At which pressure does the lattice parameter a of Li2TaSbO6 (P4/m) reach 5.3004 Å, within 0.0070 Å? We answer this with PET-OMAD-S calculations in UPET 0.3.1. Runs can be performed at 0, 3, 6 and 12 GPa, but not at any intermediate setting.

At 0 GPa, the first result is 5.3599 Å. Given that pressure usually shortens the lattice parameters, we step from a result that is too high to 3 GPa. There we find 5.3223 Å. Drawing a straight line through the latest two points puts the target near 4.7 GPa. At 6 GPa, the closest setting, the result is 5.2881 Å. Between the neighbouring settings 3 GPa and 6 GPa the result passes through 5.3004 Å, yet neither run falls within the tolerance. Of the two, 6 GPa is closer, giving 5.2881 Å. Interpolating linearly, we expect the target at roughly 4.9 GPa.